## Finding the share of S replaced by Te that gives ZrHf3Se3S5 (Cm) a desired density

At which share of S replaced by Te does the density of ZrHf3Se3S5 (Cm) come to 6.51 g/cm³, within a tolerance of 0.10 g/cm³? To answer this, a series of r2SCAN+D3(BJ) calculations was run in the unnamed plane-wave code. Calculations are available only at 0, 20, 60, 80 and 100 %, so the answer can be given only in terms of these settings.

At 20 %, the initial run produces 6.24 g/cm³. This value is below the target, and to find out which way to proceed a second run is made at 0 %, which gives 6.00 g/cm³.

From a straight line through the last two results, the target should be reached at about 42 %, and the run at the nearest available setting, 60 %, yields 6.74 g/cm³. The search ends without a setting that meets the tolerance. The target of 6.51 g/cm³ lies between the results at the neighbouring settings 20 % and 60 %, yet neither comes close enough, the nearer being 60 % with 6.74 g/cm³. A straight line between the two results would reach the target at about 42 %.